**Search among crystals of space group P4/mmm for a target maximum zone-centre phonon frequency without LO shift**

Among 13 crystals of space group P4/mmm, the search looks for a maximum zone-centre phonon frequency without LO shift of 173 cm⁻¹, allowing 10 cm⁻¹. Each candidate is calculated separately with PBE in GPAW. Each candidate has a volume per atom from earlier calculations. These are listed below.

```
candidate  volume per atom (Å³)
AlPbAsSe                   24.4
YScN2                      13.2
Al2Cu                      16.4
AlCu3                      12.6
Cd2SeS                     22.1
TaNbCN                     11.0
ZnPt                       14.6
TiPbTeO2                   18.9
TaCo2Ag                    13.7
TaO2F                      15.5
RhW                        14.9
AlGaCo2                    11.9
ZnNi                       12.0
```

The search is guided by earlier results for crystals of space group P4/mmm, in which a larger volume per atom mostly came with a lower maximum zone-centre phonon frequency without LO shift. First, ZnNi is calculated. Result: 250 cm⁻¹. The value is too high. The candidate ZnPt has a larger volume per atom, 14.6 Å³, and its result is 192 cm⁻¹. A straight line through the two latest results gives a volume per atom of about 15.5 Å³. TaO2F comes nearest with 15.5 Å³, and its result is 517 cm⁻¹. TaO2F moved the value away from the target. The volume per atom is therefore not the only factor, and the search continues. Since the value is above the target, the search moves to a larger volume per atom. AlPbAsSe, at 24.4 Å³, yields 175 cm⁻¹. The crystal meets the criterion, so no further candidate is needed. Total: four runs.